For SiO2 (C222_1), the task is to find the biaxial strain in the (100) plane at which the band gap equals 6.46 eV to within 0.01 eV. The runs below are r2SCAN calculations done in GPAW 26.7.0. Keep in mind that the settings are fixed in advance. Only -4.5, -3, -1.5 and 0 % can be used.

At 0 %, the first run gives a value of 6.38 eV.
The first run used a setting at one end of the range, and its value came out too low. Only settings on one side remain, so the next run uses -1.5 %. It gives 6.46 eV.
This is within the tolerance, so the search ends after two runs.